Searching crystals that contain rhenium for a target formation energy

The question is which of 11 crystals that contain rhenium has a formation energy of -1.0051 eV/atom, within 0.0300 eV/atom. The formation energy is calculated with PBE+D3(BJ) in the unnamed code, one candidate at a time. For reference, the table gives the volume per atom of all candidates. The numbers are from earlier calculations.

```
candidate	structure	volume per atom (Å³)
ReSnSeS3	P3m1	20.253
TaReSe3S	P3m1	19.502
NbReS4	P-6m2	17.798
ReTeS	P6_3mc	19.828
TiReTe2S2	P-6m2	21.131
ReMoSe2S2	P3m1	18.164
ReTeSe	P-6m2	21.559
ReSnS4	P-6m2	19.638
NbReSe2S2	P3m1	18.939
Re2TeSe2S	P3m1	19.553
NbReMoS6	Cm	17.471
```

Among crystals that contain rhenium, a larger volume per atom usually goes with a higher formation energy. The search uses this to pick the next candidate.

1. The first crystal tried is TaReSe3S, with a formation energy of -0.5801 eV/atom.
2. The value is too high. The next crystal, NbReS4, has a smaller volume per atom of 17.798 Å³. The result is -0.8127 eV/atom.
3. This lies above the target. Next is NbReMoS6, whose volume per atom is smaller, at 17.471 Å³. Its result is -1.0099 eV/atom.

The result is within the tolerance of the target. This crystal is the answer, found after three runs.